### A search among crystals that contain arsenic for a crystal with a given band gap

The question is which of 12 crystals that contain arsenic has a band gap of 0.412 eV, within 0.070 eV. We calculate the band gap for one candidate at a time, with r2SCAN in the unnamed plane-wave code.

For each candidate, the mean nearest-neighbour distance is known from previous calculations, as listed here.

```
candidate     structure  mean nearest-neighbour distance (Å)
AlIn2As2P            Cm                               2.4645
Al4SbAsP2         I-42m                               2.4412
ZnBiAsSe            R3m                               2.5488
Ga4Sb2AsP            Cm                               2.4620
AlGa5As2P4           Cm                               2.3746
AlGaAsP              Cm                               2.3893
Al2InAsP2          Imm2                               2.4273
In3As2P          Cmc2_1                               2.5869
AlInSbAs             Pm                               2.5778
AlGa4InAs3P3         P1                               2.4072
CrWAsO           P4/nmm                               2.2663
Li6AsPO8             Pm                               1.7378
```

Among crystals that contain arsenic, a larger mean nearest-neighbour distance mostly goes with a smaller band gap, as earlier results show. We use this to choose which candidate to calculate.

We begin with AlGaAsP. Result: 1.798 eV. Since we are above the target, we move to a larger mean nearest-neighbour distance. In3As2P, at 2.5869 Å, gives 0.449 eV. The search is complete: this is the crystal we were after, found after two runs.